I looked for a crystal among 11 crystals that contain oxygen with a band gap of 1.44 eV, within 0.10 eV, calculating the band gap for one candidate at a time with revTPSS in VASP. For reference, the candidates and their formation energy, known from earlier calculations, are:

| candidate | structure | formation energy (eV/atom) |
|---|---|---|
| Ca3PbO | Pm-3m | -1.5982 |
| WO3 | P2_1/c | -1.9701 |
| Sr2SnO4 | I4/mmm | -2.5000 |
| WTeO6 | P4mm | -1.3559 |
| Rb3NbO8 | I-42m | -1.3520 |
| Al3Ga3WO12 | R3 | -2.2789 |
| ZrTiPb2O6 | P4/mmm | -2.3807 |
| Ca2MgP2O8 | R-3m | -2.7264 |
| HfSnO4 | I4_1/amd | -2.3484 |
| Li2ZrTeO6 | R3 | -2.1515 |
| AlBiO3 | R3m | -2.1967 |

In earlier results for crystals that contain oxygen, the ones whose formation energy is higher mostly have a band gap that is smaller. This trend, which I apply only within crystals that contain oxygen, guided the choice.

Starting with HfSnO4, I obtain 2.41 eV. The value is above the target. Moving to a higher formation energy, I calculated WO3, whose formation energy is -1.9701 eV/atom, and found 1.48 eV. That is within the tolerance of the target, and I stopped the search at this crystal.